## Screening crystals of space group R3m that contain sulfur for a target band gap

Sought is the one among 8 crystals of space group R3m that contain sulfur whose band gap equals 0.34 eV within 0.07 eV. Each candidate is calculated in turn with LAK using VASP.

Earlier calculations give the following values of formation energy for the candidates.

```
candidate  formation energy (eV/atom)
VWCS                            -0.31
AlCuS2                          -0.91
RbS3Br                          -0.46
CsS3F                           -0.71
CuSiAsS                         -0.39
LiAlS2                          -1.36
KScTeS                          -1.67
KLaTeS                          -1.95
```

Since earlier results for crystals of space group R3m that contain sulfur show a smaller band gap mostly where the formation energy is higher, the candidates are chosen with this in mind. The first candidate is KScTeS, with a band gap of 1.21 eV. For AlCuS2, chosen for its higher formation energy of -0.91 eV/atom after a result that was too high, the calculation gives 0.29 eV. That is close enough to 0.34 eV, so the search stops after two runs.